# Looking for the shear strain between [010] and [001] that gives Ge4Te3Se (Cm) the wanted band gap

We want the band gap of Ge4Te3Se (Cm) at 0.32 eV, within 0.01 eV, and need the shear strain between [010] and [001] that gets us there. Method: PBEsol, program: GPAW 26.7.0 with local orbitals. The structures used here were relaxed with HSE06 first. The available settings are limited to 0, +1.8, +3.6 and +5.4 %, and the answer must be sought among these.

Starting point 0 %, result 0.37 eV.
Since the first run already used an extreme setting and its value was too high, the search can only move one way. +1.8 % is next and gives 0.32 eV.
That is within the tolerance, so the search stops here after two runs.